Adjustment of share of Ge replaced by C to meet a volume per atom specification for Si5Ge3 (P-43m)

The task is to locate the share of Ge replaced by C at which Si5Ge3 (P-43m) reaches a volume per atom of 14.8 Å³, with a tolerance of 0.4 Å³. Calculations were done with PBEsol in ABINIT. Runs are available only at 0, 33.3, 66.7 and 100 %.

Run 1 was made at 33.3 % and gave 17.6 Å³. A second point is needed to find the direction, as the value is too high. At 66.7 % it is 14.7 Å³. The result meets the target (14.8 Å³) within tolerance. Search complete.